**Crystals that contain zinc screened for a wanted refractive index**

Among 9 crystals that contain zinc, we looked for a refractive index of 2.222, within 0.020. The refractive index was computed with PBEsol in the unnamed plane-wave code for one candidate at a time. We list below the band gap of each candidate. The values come from earlier calculations.

```
candidate     structure  band gap (eV)
Ta2ZnCd3N6         C2/m           0.94
Zn3CdSeS3          P3m1           1.32
SrZnF4           Cmc2_1           4.36
Zn3BeSe4          P-43m           1.85
MgZnIn4O8         F-43m           1.57
ZnS         zinc blende           2.09
ZnGeO3              R-3           2.37
Zn2GaIn3O8         R-3m           1.40
Mg2Zn3SeS4          R3m           1.66
```

For crystals that contain zinc, earlier results show that the refractive index is mostly lower where the band gap is larger. The search made use of this.

The first candidate is MgZnIn4O8. Its refractive index is 2.106. The result falls short of the target. Zn3CdSeS3, with its smaller band gap of 1.32 eV, gives 2.546. A linear estimate places the target near a band gap of 1.50 eV. The closest remaining candidate is Zn2GaIn3O8, with 1.40 eV, which gives 2.168. The search ends here with no result. The band gap sought lies between 1.32 eV and 1.40 eV, as follows from the computed values and the search rule. None of the uncomputed candidates falls in this window. The closest result remains that of Zn2GaIn3O8, at 2.168, against a target of 2.222.